### Screening of crystals of two elements for a target minimum direct gap

Of 11 crystals of two elements, one is sought whose minimum direct gap comes to 7.237 eV, within 0.200 eV. Each candidate is calculated in turn with r2SCAN+rVV10 in VASP 6.6.1. Relaxation of the crystal structures was done first, with r2SCAN+D3(BJ). The table lists the known mean atomic mass of every candidate.

\begin{tabular}{lrr}
\hline
candidate & structure & mean atomic mass (u) \\
\hline
SiCl3 & C2/m & 33.61 \\
PbF4 & I4/mmm & 56.64 \\
In2Te3 & Cmc2\_1 & 122.49 \\
Sb2Te3 & R-3m & 125.26 \\
LiCl & I4/mmm & 21.20 \\
SiSe2 & Ibam & 62.01 \\
ZrSe2 & CdI2 type & 83.06 \\
SnS2 & P6\_3/mmc & 60.94 \\
GaSe & R3m & 74.35 \\
CO2 & Pbcn & 14.67 \\
GaSe & P6\_3mc & 74.35 \\
\hline
\end{tabular}

For crystals of two elements, earlier results link a higher mean atomic mass to a smaller minimum direct gap in most cases. The choice of the next candidate follows this trend.

1. Starting with Sb2Te3, the result is 0.255 eV.
2. This is too low, so the next candidate has a lower mean atomic mass: LiCl, at 21.20 u. It gives 6.537 eV.
3. The result is too low. A crystal with a lower mean atomic mass follows, CO2 at 14.67 u, and gives 7.232 eV.

This is the crystal that was looked for, and the search stops here.